The question is which pressure brings the mean nearest-neighbour distance of ZrHf3 (Pmm2) to 3.0874 Å, within 0.0009 Å. Runs with PBEsol in the unnamed code are used to find it. Runs could be carried out at 0, 0.5, 1 and 2 GPa and at no other setting.

The first run, at 0 GPa, gives 3.1044 Å.

The last result was too high. The correction follows from the fact that pressure usually brings the atoms closer together. The next run was made at 1 GPa. This gave 3.0955 Å.

Following a straight line through the two latest results, the target should lie near 1.91 GPa. The run is made at 2 GPa and yields 3.0868 Å.

At 2 GPa, the value 3.0868 Å lies within the tolerance. The search ends after three runs.